### What strain along [001] under uniaxial stress gives W3MoSe2S6 (Cm) the volume per atom we want?

The aim is to find the strain along [001] under uniaxial stress that gives W3MoSe2S6 (Cm) a volume per atom of 16.951 Å³, within 0.020 Å³. This is worked out with a series of calculations using PET-OMAD-S+D3(BJ) in UPET. Results can be obtained for -1.6, -0.8, 0, +0.8 and +1.6 % and nothing in between.

The search opens at 0 %, with a result of 17.033 Å³. The value so far is too high. Since stretching a crystal usually gives it more volume, the next setting to try is -0.8 %, which gives 16.951 Å³. That is within the tolerance, so the search ends here after two runs.